## Picking a crystal by its Debye temperature from crystals that contain arsenic

We look for a Debye temperature of 201 K, within 4 K, among 8 crystals that contain arsenic, calculating one candidate at a time with PET-MAD-S 1.6+D3(BJ) in UPET.

For guidance we use the mean atomic mass, which is known for all candidates:

| candidate | mean atomic mass (u) |
|---|---|
| Al2In2SbAsP2 (Pmm2) | 67.8 |
| AlGa3In2As5P (P1) | 72.6 |
| GaIn2As2P (P-4m2) | 80.0 |
| Al2B3As5 (Cm) | 46.1 |
| AlGaInAs3 (P3m1) | 72.7 |
| Cs5Ca2As3 (I4/mmm) | 96.9 |
| Ga2InSbAs2 (P3m1) | 87.6 |
| AlGa3Bi2As2 (Cm) | 100.5 |

For crystals that contain arsenic, earlier results suggest that the Debye temperature is mostly lower when the mean atomic mass is higher. We let this guide the search. The first candidate is AlGaInAs3, with a Debye temperature of 302 K. To come down, we choose Ga2InSbAs2, whose mean atomic mass is higher, at 87.6 u. Its result is 258 K. The result is above the target, so we move to a higher mean atomic mass. The crystal Cs5Ca2As3, at 96.9 u, gives 175 K. The search ends here without a match. From the results so far and the search rule, the crystal we want should have a mean atomic mass between 87.6 u and 96.9 u, but none of the untried candidates falls in that range. The closest result was that of Cs5Ca2As3, at 175 K.